### Controlling the density of ZrBeSi (P6_3/mmc) with the biaxial strain in the (11-20) plane: a worked exercise

We want the biaxial strain in the (11-20) plane at which ZrBeSi (P6_3/mmc) has a density of 5.322 g/cm³. A deviation of up to 0.010 g/cm³ is acceptable. The calculations use LDA in VASP 6.6.1. The allowed settings are -3, -2, -1 and 0 %, and no others.

The first run is at 0 %. It gives 5.074 g/cm³. The value so far is too low. We know that stretching a crystal usually lowers its density. This tells us which side to search. The next setting is -2 %, and it gives 5.237 g/cm³. A linear estimate from the last two runs gives about -3.0 %. The nearest setting we can use is -3 %. There the value is 5.323 g/cm³. That is close enough to 5.322 g/cm³. No further run is needed.